At what biaxial strain in the (001) plane does the density of Al4SnO8 (C2/m) come to 4.535 g/cm³, within 0.009 g/cm³? Calculations with rigid-ion Morse in LAMMPS answer this. The available settings are limited to -1.5, -0.75, 0, +0.75 and +1.5 %.

Our first try is at +1.5 %, which gives 4.348 g/cm³.

Our current value is too low, and stretching a crystal usually lowers its density. The search therefore moves to 0 %, which gives 4.439 g/cm³.

The last two runs, joined by a straight line, put the target at roughly -1.58 %. At -1.5 %, the closest setting to that, the result is 4.530 g/cm³.

The result falls within the tolerance, so the search is finished after three runs.

All the runs from this section are collected in the following table, in the order in which they were done.

```
strain (%)  density (g/cm³)
1.5                   4.348
0                     4.439
-1.5                  4.530
```